Among 13 crystals of space group Cmcm, which one reaches a shear modulus of 60.17 GPa within 5.00 GPa? The shear modulus is calculated for a single candidate at a time, using PET-OMat-S in UPET. For each candidate, the volume per atom is available from previous calculations and is listed below.

| candidate | volume per atom (Å³) |
|---|---|
| BaCu2S3 | 20.96 |
| Ti3CN2 | 9.80 |
| CuAgAu2Sn2 | 19.90 |
| WSiGe | 14.52 |
| CoHSe2 | 16.78 |
| CaSi6 | 18.69 |
| Fe2CoNi | 11.44 |
| TaFeO4 | 13.47 |
| Ni2AuSn | 14.85 |
| Si3Sn | 23.70 |
| Fe3NiB2 | 8.96 |
| Zr3VN | 17.14 |
| K2LiAs | 31.12 |

Among crystals of space group Cmcm, a larger volume per atom has mostly gone together with a lower shear modulus in earlier results. This helps us decide which candidate to try.

We start with Ni2AuSn, which gives 32.93 GPa. The result is below the target, so we pick a crystal with a smaller volume per atom. Fe2CoNi, at 11.44 Å³, gives 60.50 GPa. So this is the crystal in question, and no further candidates need to be checked.